**Using the biaxial strain in the (001) plane to bring the strain normal to the plane of BaSrRu2O6 (Amm2) to a chosen value**

The question was at which biaxial strain in the (001) plane the strain normal to the plane of BaSrRu2O6 (Amm2) would reach −1.3 %, within 0.2 %, and we answered it with MACE-MPA-0 calculations in MACE 0.3.16. Only the settings -2.4, -1.2, +1.2 and +2.4 % are admissible for the calculations.

At −1.2 %, the starting point, the calculation gave 1.2 %. Since a crystal that is stretched in a plane usually gets thinner across it, and our value was too high, we went to +1.2 % next. It came out at −1.2 %. This result was close enough to the target of −1.3 %, and the search ended after two runs.